Target Fermi velocity among crystals with the Heusler structure

A crystal with a Fermi velocity of 6.274 ×10⁵ m/s, within 0.400 ×10⁵ m/s, is sought among 11 crystals with the Heusler structure. One candidate at a time is calculated with r2SCAN+rVV10 in VASP 6.6.1. All crystal structures had previously been relaxed using r2SCAN.

The table gives the known mean atomic mass for every candidate.

```
candidate,mean atomic mass (u)
CuAu2Sn,144
TiPd2Sn,95
AlCu2Ru,64
ScInAu2,138
LiPd2Sn,85
Ni2CuSi,52
InCuAu2,143
LiPd2Ge,73
TiAlNi2,48
MgAlAg2,67
LiNi2Si,38
```

We rely on a trend found in earlier results for crystals with the Heusler structure. A higher mean atomic mass there mostly comes with a higher Fermi velocity. This trend informs which candidate to try.

Candidate 1 is TiAlNi2. Its Fermi velocity is 3.226 ×10⁵ m/s. This result is too low, so the next candidate should have a higher mean atomic mass. It is LiPd2Sn, with a mean atomic mass of 85 u, and gives 9.093 ×10⁵ m/s. The last two results, joined by a straight line, point to a mean atomic mass of about 67 u. MgAlAg2 is nearest among those left (67 u) and gives 13.752 ×10⁵ m/s. MgAlAg2 does not follow the rule of thumb, as its result moved away from the target. Other factors besides the mean atomic mass play a role. Since the value is too high, Ni2CuSi is taken next for its lower mean atomic mass of 52 u. The result is 6.330 ×10⁵ m/s. This crystal is the one that was sought. Its value matches the target of 6.274 ×10⁵ m/s within the tolerance.